On the biaxial strain in its plane required for a given effective hole mass of Ge2SeS (single layer)

The aim is to find the biaxial strain in its plane at which the effective hole mass of Ge2SeS (single layer) equals 0.131 mₑ, within a tolerance of 0.005 mₑ. The calculations use PBE in PySCF 2.15.1. Relaxation of the crystal structures was carried out in advance with PBEsol. The set of settings at which calculations were possible is limited to -2, -1, 0, +1 and +2 %.

Calculated at 0 %, the value is 0.168 mₑ. This value is too high. Since a single run does not indicate in which direction to proceed, a second calculation is made at +2 %, which yields 0.254 mₑ. The last two results, joined by a straight line, indicate a setting of about −0.9 %. The next run uses the closest available value, −1 %, and gives 0.140 mₑ. The direction was correct but the step too small. A further run at −2 % yields 0.115 mₑ. The search ends without a suitable setting. Although 0.131 mₑ lies between the results for −2 % and −1 %, which are adjacent among the available settings, both fall outside the tolerance. Of these, −1 % comes closest, giving 0.140 mₑ, and a straight line between the two results would reach the target near −1.4 %.